## Tuning the mean nearest-neighbour distance of CdGeP2 (I-42d) through the biaxial strain in the (001) plane

The mean nearest-neighbour distance of CdGeP2 (I-42d) depends on the biaxial strain in the (001) plane. We look for the biaxial strain in the (001) plane that gives 2.418 Å, within 0.001 Å. For this we run PET-OMat-S calculations in UPET 0.3.1. The calculations can be done only at -1, -0.5, 0, +0.5 and +1 %.

The first setting tried is -0.5 %. It yields 2.414 Å. Our value is too low. It is known that stretching a crystal usually moves its atoms apart. This points to 0 % as the next setting. With 0 %, the value is 2.418 Å. This value is close enough to the target. No further runs are needed.